Picking a crystal with a given maximum zone-centre phonon frequency without LO shift from crystals of space group P2/m

We are looking for a crystal among 17 crystals of space group P2/m with a maximum zone-centre phonon frequency without LO shift of 208 cm⁻¹, give or take 40 cm⁻¹. Each candidate is calculated in turn with PET-MAD-S 1.6 in UPET. The table below gives the mean atomic mass of each candidate, which is known beforehand.

```
candidate,mean atomic mass (u)
WMo3,117.9
GeBiTe2,134.2
Na2LiSb3S6,50.9
ZrTa2Mo3C6,67.8
HfNbMo2N4,64.9
Li3AgB4C4,18.3
Ta2NbWSe8,105.9
Y6ScGaN8,47.5
BaSiF6,34.9
TiTaNb2C4,57.8
InAgB4C4,31.4
Ta5W3,182.0
CaZn2AsP,55.3
CuAu3Si4,95.8
YSc4InN6,39.0
Nb3WO8,49.2
AlW7,164.2
```

In earlier results for crystals of space group P2/m, the crystals with a lower maximum zone-centre phonon frequency without LO shift were mostly the ones with a higher mean atomic mass, so we use the mean atomic mass to guide the search.

Our first calculation is for BaSiF6. The result is 936 cm⁻¹. That is too high, so we pick a crystal with a higher mean atomic mass next: GeBiTe2, whose mean atomic mass is 134.2 u. It gives 112 cm⁻¹. From the last two results, a straight line suggests a mean atomic mass of about 122.6 u. Among the remaining crystals, WMo3 with 117.9 u is closest. It gives 221 cm⁻¹. This crystal meets the target of 208 cm⁻¹ within the tolerance, and the search ends.